My aim in this section is to find the biaxial strain in the (001) plane at which Al2NiCu (P4/mmm) attains a density of 5.58 g/cm³, to within 0.01 g/cm³. The calculations were done with PBE, using VASP 6.6.1. Calculations are available only at the following settings: 0, +1.5, +3 and +4.5 %.

I started the search at +1.5 %, where the value comes out as 5.71 g/cm³. The search has so far produced a value that is too high. As stretching a crystal usually lowers its density, the setting to try next is +4.5 %. Its result is 5.58 g/cm³. This lies within the tolerance of the target, so I end the search here, after two runs.